**Minimum direct gap of SiGeSn2O8 (I-4) as a function of biaxial strain in the (110) plane**

The goal is the biaxial strain in the (110) plane at which SiGeSn2O8 (I-4) has a minimum direct gap of 1.66 eV, to within 0.01 eV. Runs use revTPSS in VASP. Before these calculations, all structures had been relaxed with PBEsol. Runs are restricted to -0.8, 0, +0.8 and +1.6 %, and no other settings can be requested.

We start at 0 % and obtain 1.81 eV.
The result lies above the target. To find the direction, a second run at +1.6 % follows, giving 1.66 eV.
This matches the target of 1.66 eV within tolerance. The search stops after two runs.